In this exercise, the minimum direct gap of 8 crystals that contain gallium is calculated one at a time with PBEsol+D3 in GPAW until one comes within 0.100 eV of 2.286 eV. Structures were not relaxed with the method used here but earlier, with PBEsol. Known in advance is the mean atomic mass of each candidate, as listed here:

```
candidate,structure,mean atomic mass (u)
Ga2O3,C2/m,37.49
Al5GaN6,P31m,24.06
Ga2O3,R-3c,37.49
GaInN2,P3m1,53.14
AlGaHgSe4,I-4,87.60
LiGaSe2,I-42d,58.65
Al3GaO6,R3,24.67
Al2GaInSe6,Pm,71.23
```

To pick the next candidate, we use a trend seen in earlier results for crystals that contain gallium: a higher mean atomic mass mostly comes with a smaller minimum direct gap. The first candidate is GaInN2, with a minimum direct gap of 0.331 eV. The result is too low, so the search moves to a lower mean atomic mass. For Al5GaN6, with 24.06 u, the value is 3.744 eV. Too high. A higher mean atomic mass is needed, so Ga2O3 (C2/m) (37.49 u) is next, giving 2.248 eV. That is within the tolerance, so this crystal is the answer, found after three runs.